The task is to find, among 15 crystals of two elements, a crystal with a minimum direct gap of 6.638 eV, to within 0.090 eV, calculating one candidate at a time with r2SCAN+D3(BJ) in GPAW. The starting point is a set of structures relaxed with r2SCAN, a different method from the one behind these results.

Each candidate's mean atomic mass is already available, as listed here:

```
candidate             mean atomic mass (u)
K3P (Fm-3m)                          37.07
SiGe3 (P-4m2)                        61.49
Li2S3 (Cmc2_1)                       22.01
AlN (rock salt)                      20.49
Mg3P2 (P-3m1)                        26.97
Ga2S3 (Imm2)                         47.13
Ca2Si (antifluorite)                 36.08
Ca3P2 (P-3m1)                        36.44
CdTe (wurtzite)                     120.00
BaSb (P-6m2)                        129.55
CdH2 (rutile)                        38.14
Ga2Te3 (Imm2)                       104.45
AlAs (wurtzite)                      50.95
CsH (CsCl type)                      66.96
GaN (P4_2/mnm)                       41.87
```

Among earlier results for crystals of two elements, those with a higher mean atomic mass mostly have a smaller minimum direct gap, so that is what guides the choice here. The first calculation is for SiGe3, and the result is 0.891 eV. We're below the target, so we pick AlN, whose mean atomic mass of 20.49 u is lower. That gives 6.599 eV. So the search stops here, since this crystal is the one we were after, found after two runs.